### Finding the pressure that gives H3C4S2NO (P-1) the right minimum direct gap

At what pressure does H3C4S2NO (P-1) arrive at a minimum direct gap of 0.968 eV, give or take 0.030 eV? The search below answers this with LDA calculations in VASP. These calculations started from structures already relaxed with HSE06+D3. Runs are available at 0, 2, 4 and 6 GPa and at no other settings.

Starting at 0 GPa, the calculation returns 1.218 eV. The search began at the edge of the range, where the result turned out too high. That narrowed the options to settings on one side only, and the following run, with 2 GPa, gives 0.976 eV. With that, the target of 0.968 eV is met within the tolerance, and two runs turned out to be enough.